The aim here is to find, among 14 crystals that contain tungsten, one with a density of 12.3 g/cm³ to within 0.4 g/cm³. Each candidate gets its own PBE calculation in VASP, one after the other.

For guidance we have the mean atomic mass of all candidates, as follows:

```
candidate,structure,mean atomic mass (u)
Nb3W3C2N4,Cm,75.9
MnAl2W,P4/mmm,73.2
Ta4Co2WMo,P4/nmm,140.2
V2WCN2,P3m1,54.3
TiCu2W,Pmm2,89.7
Ni3W2Si,P6_3/mmc,95.3
MnZnAl9W,P-6m2,45.6
WTeO6,I4/m,50.9
VWC,Pmn2_1,82.3
CoWP,Pnma,91.2
PtRuW2,Pmm2,166.0
TiAl4W,Amm2,56.6
WSeO2,P4/mmm,73.7
AgW3,P2/m,164.8
```

In earlier results for crystals that contain tungsten, those with a higher mean atomic mass have tended to show a higher density, and we use that to choose the next candidate. The first candidate is VWC, and it gives 11.6 g/cm³. The result is below the target, so the next pick has a higher mean atomic mass. That is TiCu2W, with 89.7 u, and it gives 10.4 g/cm³. The result for TiCu2W moved away from the target, against the rule of thumb, so the mean atomic mass is not all that matters. We carry on with the search. To bring the value up to the target, we chose a crystal with a higher mean atomic mass, namely Ni3W2Si at 95.3 u. The result is 12.9 g/cm³. To bring the value down to the target, we chose a crystal with a lower mean atomic mass, namely CoWP at 91.2 u. The result is 12.4 g/cm³. So this is the crystal we were looking for, and the search ends after four runs.